# Pressure needed to reach a target Debye temperature in CuBr (zinc blende)

At which pressure does the Debye temperature of CuBr (zinc blende) reach 181.99 K, within 0.20 K? This is answered here by calculations with PBEsol in VASP. Keep in mind that runs exist only for 0, 0.5, 1, 1.5 and 2 GPa, so the answer must be one of these settings.

The first run, at 0 GPa, gives 182.39 K. The search began at one boundary of the settings, where the value proved too high. Moving to the only side left, it tries 0.5 GPa and finds 181.86 K. Since this lies within the tolerance, the search is finished. Between the calculated points, an interpolation places exactly 181.99 K at roughly 0.377 GPa.